Among 9 bismuth-doped crystals, I wanted to find one with a substitution energy of 4.57 eV, allowing 0.20 eV. Rather than calculating all of them, I computed the substitution energy with PET-MAD-S 1.6 in UPET for one candidate after another.

The table below gives the distance to the site's neighbours for each candidate, as obtained in earlier calculations.

| candidate | crystal structure | defect | mean distance to neighbours (Å) |
|---|---|---|---|
| SrNiCuAs2 | I-4m2 | Bi-doped, cell of 25 atoms | 2.7026 |
| BAs | zinc blende | Bi-doped, cell of 54 atoms | 2.2566 |
| SrGaGeH | P3m1 | Bi-doped, cell of 36 atoms | 2.6476 |
| Hf3TiTe8 | – | Bi-doped, sheet, cell of 36 atoms | 3.0606 |
| AuPtSn4 | R-3m | Bi-doped, cell of 24 atoms | 3.1676 |
| ZrSiC2 | P6_3mc | Bi-doped, cell of 32 atoms | 2.1926 |
| Au2Pb | cubic Laves | Bi-doped, cell of 24 atoms | 3.3787 |
| SrSi2 | P4_332 | Bi-doped, cell of 24 atoms | 2.7661 |
| Cu3AuSn4 | P2/m | Bi-doped, cell of 32 atoms | 2.8283 |

My choice is guided by earlier results for bismuth-doped crystals, in which those with a larger distance to the site's neighbours mostly show a lower substitution energy.

1. The search starts with Bi-doped BAs. Its substitution energy is 2.51 eV.
2. Too low. The next choice is therefore Bi-doped ZrSiC2, with a smaller distance to the site's neighbours of 2.1926 Å. Its result is 4.48 eV.

This is the crystal I was looking for, so the search ends here, after two runs.